## Adjusting the strain along [001] under uniaxial stress to obtain a given band gap in Al2GaP3 (Cm)

The aim here is to find the strain along [001] under uniaxial stress that gives Al2GaP3 (Cm) a band gap of 1.60 eV within 0.01 eV. All calculations were done with PBE in VASP. Only 0, +1.5, +3 and +4.5 % can be used as settings.

At 0 %, the first calculation yields 1.67 eV. First run: an extreme setting, and the value is too high. There is nothing further out in that direction, so the search moves the other way. +1.5 % gives 1.60 eV. The value is within the tolerance, so the search was complete after two runs.